This search seeks the biaxial strain in its plane at which the minimum direct gap of PbO (single layer) equals 2.496 eV within 0.020 eV, computed with PBE in CP2K. The accessible settings are restricted to 0, +0.75, +1.5 and +3 %.

Starting at 0 % gives 2.670 eV. An end setting was tried first, and its result exceeded the target. Settings on one side are left, so +0.75 % is run next, yielding 2.575 eV. The linear estimate is about +1.37 %. Its nearest available setting, +1.5 %, returns 2.483 eV. This is within tolerance of the target, and no further runs are needed.